Using pressure to adjust the lattice parameter a of TaNbV2Si4 (Pmmm)

Calculations with PET-OMat-S in UPET are used to answer one question: at which pressure does TaNbV2Si4 (Pmmm) reach a lattice parameter a of 3.311 Å, within 0.005 Å? Not every setting can be computed. The runs are limited to 0, 4, 8 and 12 GPa.

The first run, at 8 GPa, gives 3.325 Å.

Here the result is too high. Since pressure usually shortens the lattice parameters, we can tell where to look rather than guess. The next run uses 12 GPa, and it yields 3.298 Å.

We have now tried 8 GPa and 12 GPa, which sit next to each other among the settings. Their results lie on either side of 3.311 Å, but neither is close enough. The best we can report is 12 GPa, with 3.298 Å. A straight line between the two points meets the target at roughly 10.1 GPa.